**Selecting from crystals of four elements by shear modulus**

The task is to find which of 10 crystals of four elements has a shear modulus of 32.10 GPa, within 1.00 GPa. The shear modulus is calculated for one candidate at a time, with PBE+D3 in CP2K.

The following table gives the volume per atom of each candidate. The values come from earlier calculations.

| candidate | volume per atom (Å³) |
|---|---|
| AlBAsN (P-6m2) | 15.78 |
| Al2GePbI2 (P3m1) | 29.21 |
| Bi4PIO4 (C2/m) | 20.56 |
| Al4Sb2AsP (Pm) | 25.58 |
| LiIn2AgSe4 (I-4) | 26.87 |
| CsRb3Br2Cl2 (I4/mmm) | 43.16 |
| AlTlAsP (P3m1) | 25.39 |
| Ba2Ag2BiP (P-6m2) | 30.33 |
| Mg3ZnSe2S2 (P4/mmm) | 19.03 |
| AlGaIn2S6 (R3) | 20.05 |

Among crystals of four elements, a larger volume per atom mostly goes with a lower shear modulus. The search uses this to pick candidates.

The first candidate is AlTlAsP. Its shear modulus comes out as 28.78 GPa. This is below the target. The next crystal is Bi4PIO4, whose volume per atom of 20.56 Å³ is smaller. It gives 32.06 GPa. The result matches the target of 32.10 GPa within the tolerance. The search ends with this crystal.